## Which of the crystals that contain niobium has the wanted density of states near the Fermi level

The target is a density of states near the Fermi level of 0.182 states/eV per atom, within 0.020 states/eV per atom. There are 8 crystals that contain niobium to choose from. Candidates are calculated one by one, using PBE in GPAW. A separate method was used for the structures. They were relaxed with PBEsol first. The mean atomic mass is already available for all candidates. The table gives it.

| candidate | structure | mean atomic mass (u) |
|---|---|---|
| NbCrGe | P-62m | 72.51 |
| NbRuGe2 | I-4m2 | 84.81 |
| Sr2TiNbO6 | I4/m | 41.20 |
| ZrHfNb2Si4 | Pmmm | 70.98 |
| Sr2NbSnO6 | I4/m | 48.29 |
| NbMoN2 | P3m1 | 54.22 |
| Nb2SnPbO6 | P4/mmm | 60.77 |
| Zr2NbCN2 | P3m1 | 52.56 |

Earlier results for crystals that contain niobium show a trend. Those with a higher mean atomic mass mostly have a higher density of states near the Fermi level. This guides the choice.

Nb2SnPbO6 is calculated first. The result is 0.409 states/eV per atom. The value is too high. The next crystal, Sr2NbSnO6, has a lower mean atomic mass: 48.29 u. It gives 0.184 states/eV per atom. The search ends here. This crystal is the one sought.